Among 12 crystals of space group P-3m1, one with a Young's modulus of 68.57 GPa, within 5.00 GPa, was to be found. Candidates were calculated one at a time with MACE-MPA-0+D3(BJ) in MACE.

From earlier calculations, the following values of mean nearest-neighbour distance are available for the candidates:

```json
[
  {"candidate": "LaIn2PO6", "mean nearest-neighbour distance (Å)": 2.17},
  {"candidate": "LaScIn2O6", "mean nearest-neighbour distance (Å)": 2.16},
  {"candidate": "CaMg2Sb2", "mean nearest-neighbour distance (Å)": 2.91},
  {"candidate": "LaIn2AsO6", "mean nearest-neighbour distance (Å)": 2.18},
  {"candidate": "AlGaCu2O4", "mean nearest-neighbour distance (Å)": 1.89},
  {"candidate": "Ga2TeSe", "mean nearest-neighbour distance (Å)": 2.50},
  {"candidate": "Sn5Se2S8", "mean nearest-neighbour distance (Å)": 2.60},
  {"candidate": "HfZnAl2O6", "mean nearest-neighbour distance (Å)": 1.90},
  {"candidate": "LaScAl2O6", "mean nearest-neighbour distance (Å)": 1.93},
  {"candidate": "SiSn3Se8", "mean nearest-neighbour distance (Å)": 2.66},
  {"candidate": "LaIn2SbO6", "mean nearest-neighbour distance (Å)": 2.18},
  {"candidate": "Ba3HfSn2O9", "mean nearest-neighbour distance (Å)": 2.25}
]
```

Earlier results for crystals of space group P-3m1 show that those with a larger mean nearest-neighbour distance mostly have a lower Young's modulus, and this was used to guide the choice of candidates.

The search was started with Ba3HfSn2O9, which gave 224.83 GPa. To bring the result down, CaMg2Sb2 was taken next, as its mean nearest-neighbour distance of 2.91 Å is larger. It gave 67.33 GPa. The tolerance is met, so this is the crystal that was being looked for.